Which of 13 films that contain selenium has an ionisation energy of 4.87 eV, within 0.05 eV? This is found by calculations with PBE in VASP 6.6.1, one candidate at a time. For each candidate, band gap has already been calculated. The results are given in the table.

| candidate | crystal structure | film | band gap (eV) |
|---|---|---|---|
| MgHg2Te2Se(100) | I-4m2 | 6.9 Å | 0.82 |
| CdSe(110) | zinc blende | 13.2 Å | 1.11 |
| SnSe(001) | rock salt | 9.0 Å | 0.35 |
| Ga2Se3(010) | – | 12 Å, Se at the surface | 1.28 |
| Cs3RbAg2Au6Se6(010) | – | 11 Å, Ag at the surface | 1.03 |
| BiSb3Te5Se(010) | Cm | 4.3 Å | 1.48 |
| Cd3SeS2(11-20) | P3m1 | 4.3 Å | 2.03 |
| ZnCdTeSe(11-20) | P3m1 | 4.3 Å | 2.36 |
| InCuSe2(110) | I-42d | 8.3 Å | 0.61 |
| Sn3TeSe2(11-20) | P-3m1 | 4.4 Å | 1.17 |
| ZnHg2SeS2(11-20) | P3m1 | 4.2 Å | 1.56 |
| LiInSe2(010) | Pna2_1 | 8.6 Å | 1.86 |
| ZnSe(10-10) | wurtzite | 10.5 Å | 1.64 |

For films that contain selenium, earlier results indicate that band gap and ionisation energy mostly rise together. The candidates are chosen with this in mind.

1. The first choice is SnSe(001), with a result of 4.20 eV.
2. The value is too low. The next candidate, CdSe(110), has a larger band gap (1.11 eV). For it, 5.70 eV is obtained.
3. A linear estimate points to a band gap of about 0.69 eV. Among the remaining crystals, InCuSe2(110) is closest (0.61 eV). For it, 5.02 eV is found.

Among the untried candidates, none has a band gap between 0.35 eV and 0.61 eV. This interval is where the wanted crystal is expected, given the results so far and the search rule. The search is therefore ended without a hit. The closest value was 5.02 eV, for InCuSe2(110).